Target: a uniaxial stress of -0.41 GPa for KCuH3 (I4/mcm), within 0.05 GPa. The setting varied is strain along [110] under uniaxial stress, and the uniaxial stress is calculated with PET-OMat-S+D3(BJ) using UPET. Runs are available only at -2.4, -1.2, +1.2 and +2.4 %.

Run 1 was made at +2.4 % and gave 0.56 GPa. At this stage the value is too high. Given that more stretching needs more tensile stress, -1.2 % is the setting to try. It returns -0.23 GPa. On a linear estimate the target lies at about -2.0 %. Running at the nearest available setting, -2.4 %, yields -0.42 GPa. The result meets the target (-0.41 GPa) within tolerance. Search complete.